At what biaxial strain in the (001) plane does Ba2HfTiO6 (P4/mmm) reach a volume per atom of 14.018 Å³, to within 0.020 Å³? Calculations with MACE-MPA-0 in MACE can settle this. For this one, runs can be done at 0, +0.75, +1.5 and +2.25 % and nowhere in between.

Starting at +2.25 %, the run gives 14.457 Å³. At this point the result is too high. The physics helps here: stretching a crystal usually gives it more volume. So +1.5 % is the sensible next step, and it returns 14.309 Å³. From the last two results, a straight line hits the target at roughly +0.03 %. The nearest setting, 0 %, gives 14.023 Å³. That is within the tolerance, so the search stops here.